Screening crystals of space group R3 for a target band gap

Which of 12 crystals of space group R3 has a band gap of 1.009 eV, within 0.100 eV? We calculate the band gap with PW91 in SIESTA, one candidate at a time. The structures were not relaxed with the method used for these calculations. They come from an earlier relaxation with PBE. We already have the mean atomic mass for each crystal, as follows.

```
candidate,mean atomic mass (u)
MnFeSb2O6,45.03
Co3PtSi3Ge,66.10
ZrFe2PbO6,50.61
Co3IrSi4,60.17
ScAlGaInO6,35.25
Co3RuSi3Ge,54.34
Pd4SiGe3,83.96
TiFe2PbO6,46.28
GaInO3,46.51
AlGa2InO6,37.72
ScAl2Ga2In3O12,38.74
HfFe2PbO6,59.34
```

We can use a trend from earlier results for crystals of space group R3: those with a higher mean atomic mass mostly show a smaller band gap. We start with Co3IrSi4, which gives 0.000 eV. The value is too low. GaInO3, whose mean atomic mass is lower at 46.51 u, comes next and gives 1.283 eV. From a straight line through the two most recent results, the target corresponds to a mean atomic mass of about 49.43 u. The closest remaining crystal is ZrFe2PbO6 (50.61 u), with a result of 1.002 eV. This crystal meets the target within the tolerance, and no further candidates need to be checked.